Among 14 films that contain oxygen, I wanted one with an ionisation energy of 3.247 eV, to within 0.200 eV. The ionisation energy was calculated with PBE in Quantum ESPRESSO 7.5 for one candidate at a time.

For each candidate, the mean nearest-neighbour distance from earlier calculations is as follows.

| candidate | crystal structure | film | mean nearest-neighbour distance (Å) |
|---|---|---|---|
| ZrTiPb2O6(010) | Amm2 | 4.0 Å | 1.984 |
| Li2WGeO6(11-20) | R-3 | 7.6 Å | 1.852 |
| CaO(110) | rock salt | 5.1 Å | 2.343 |
| ZrGeO4(100) | I-4m2 | 7.7 Å | 1.877 |
| Mg3Zn2O5(100) | C2/m | 17.5 Å | 2.057 |
| Sr3Mn2O5(001) | – | 13 Å, Mn at the surface | 2.288 |
| Al2O3(0001) | R-3c | 13.1 Å | 1.830 |
| NbSi2BiO8(100) | I-4m2 | 6.9 Å | 1.730 |
| Ca4ZnO5(110) | I4/m | 5.3 Å | 2.148 |
| Cs2CuAgO2(010) | C2/m | 11.8 Å | 2.234 |
| Ba2TaBiO6(010) | C2/m | 6.1 Å | 2.115 |
| GeO2(100) | Pbcn | 6.6 Å | 1.842 |
| YNbO4(100) | P2_1 | 10.4 Å | 1.996 |
| Ga2O3(001) | C2/m | 17.1 Å | 1.875 |

I chose the next candidate using a trend from earlier results for films that contain oxygen: where the mean nearest-neighbour distance is larger, the ionisation energy is mostly lower.

For ZrTiPb2O6(010), the first one I calculated, the ionisation energy is 4.929 eV.

Above the target, so I went to a larger mean nearest-neighbour distance. Ca4ZnO5(110) (2.148 Å) gives 3.200 eV.

That matches the target of 3.247 eV within the tolerance, so this crystal is the one, found after two runs.